# Finding the thickness of a film with (11-20) faces that gives MgZnHgTe3 (P3m1) a chosen electron affinity

We want to find the thickness of a film with (11-20) faces at which MgZnHgTe3 (P3m1) has an electron affinity of 3.86 eV, give or take 0.03 eV. To get there we run PBEsol calculations in the unnamed code. The settings we can run are 4.5, 6.7, 9 and 11.2 Å, and those are the only ones available to us.

First we try 11.2 Å. The result is 3.97 eV.

Starting at the edge of the available settings gave a value above what we want. Nothing lies past that edge, so the search can only continue inward, with 6.7 Å. That run gives 3.71 eV.

Since the results at 6.7 Å and 11.2 Å fall on opposite sides of the target, we go to 9 Å, between the two. That gives 3.87 eV.

That is within the tolerance, and the search stops after three runs.